Among 12 crystals of space group R3m, one is sought whose elastic constant C13 is 48 GPa, within 4 GPa. Each candidate is calculated in turn, using PET-MAD-S 1.6 in UPET 0.3.1.

For each candidate, the volume per atom is already known from earlier calculations. The following table gives these values.

```
candidate,volume per atom (Å³)
MgGeSeS,20.60
HfTiC,14.70
Ge2Sn3PbC2,22.61
InSiP,23.73
Zn3Cd2SeS4,22.45
ZnCd3Te3Se,31.85
NbAuGeC,17.84
TaMoSiC,13.34
Ge4Sn7C3,22.87
Sr2ZnPt,33.33
GaAgSn,21.00
Mg2Pb2As3P,28.70
```

Earlier work on crystals of space group R3m gives a rule. A larger volume per atom mostly means a lower elastic constant C13. The search follows this rule.

First, Ge4Sn7C3 is calculated. The result is 41 GPa. This lies below the target. A crystal with a smaller volume per atom is tried next: Zn3Cd2SeS4, at 22.45 Å³. The result is 42 GPa. This falls short of the target. The next crystal, GaAgSn, has a smaller volume per atom of 21.00 Å³. Its result is 57 GPa. The search ended without a match. From the results so far and the search rule, the wanted crystal should have a volume per atom between 21.00 Å³ and 22.45 Å³. None of the untried candidates lies in that range. The closest result was that of Zn3Cd2SeS4, with 42 GPa.